Take BiClO (P4/nmm). We change its strain along [110] under uniaxial stress until the maximum zone-centre phonon frequency without LO shift is 451.3 cm⁻¹, within 1.0 cm⁻¹. The calculations are PBE+D3(BJ), done in Quantum ESPRESSO. Nothing between the listed points is computed. The available settings are 0, +1.5, +3 and +4.5 %.

At 0 %, the first run gives 466.0 cm⁻¹. With the extreme setting yielding an excessive value in the first run, the remaining candidates all lie on a single side. The subsequent calculation at +1.5 % returns 460.1 cm⁻¹. We moved toward the target but stopped short. The next run is at +3 %, further on. That gives 453.8 cm⁻¹. The value improved but has not reached the target. So we continue to +4.5 %, which gives 447.5 cm⁻¹. So no available setting meets the target of 451.3 cm⁻¹. The neighbours +3 % and +4.5 % bracket it. Both results miss the tolerance. The nearer one is +3 %, giving 453.8 cm⁻¹. A linear estimate puts the target at about +3.6 %.